At which biaxial strain in the (0001) plane does the phonon-limited hole mobility at 300 K in the strained plane of Li2ZrN2 (P-3m1) come to 104 cm²/(V s), within 1 cm²/(V s)? We answer this with PBEsol calculations in Quantum ESPRESSO 7.5. The mobility also draws on other calculations: HSE06 bands from VASP, and GGA electron–phonon couplings from Quantum ESPRESSO. Runs are available at -1.6, -0.8, 0, +0.8 and +1.6 % and at no other setting.

The first run, at −0.8 %, gives 108 cm²/(V s). The value lies above the target. With only one run, the direction is unclear, so a second run at −1.6 % follows and gives 110 cm²/(V s).

From the last two runs, a linear estimate puts the target at about +0.80 %. The run at +0.8 %, the nearest available setting, returns 99 cm²/(V s). The last two runs define a straight line that hits the target at about −0.29 %. We calculate at the nearest available setting, 0 %, which gives 104 cm²/(V s). That meets the target of 104 cm²/(V s) within the tolerance, and the search stops after four runs.